**Screening crystals that contain oxygen by band gap**

The question: which of 12 crystals that contain oxygen has a band gap of 2.29 eV, within 0.20 eV? The band gap is calculated with PBEsol in the unnamed plane-wave code, for one candidate at a time.

Each candidate's shortest interatomic distance is already known from earlier work. Here they are.

```
candidate         structure  shortest distance (Å)
Ta2O5                  Pmmn                   1.88
LaTiO3     cubic perovskite                   1.95
B2O3                 Cmc2_1                   1.38
CdTiO3                  R-3                   1.88
Ba2TaBiO6              C2/m                   1.99
SiO2                   Pbcn                   1.77
V2O3               corundum                   1.95
Ca3GeO                Pm-3m                   2.33
SrNbO3     cubic perovskite                   2.01
HfSiO4             I4_1/amd                   1.63
CoPdO2                 R-3m                   1.89
TiHgO3                 R-3c                   1.97
```

Earlier results for crystals that contain oxygen show a pattern. Those with a larger shortest interatomic distance mostly have a smaller band gap. This guides our choice. The first candidate is HfSiO4. Its band gap comes out at 5.38 eV. The result is above the target. We move to Ta2O5, with a larger shortest interatomic distance of 1.88 Å. Its result is 2.27 eV. That is the crystal we wanted. It took two runs.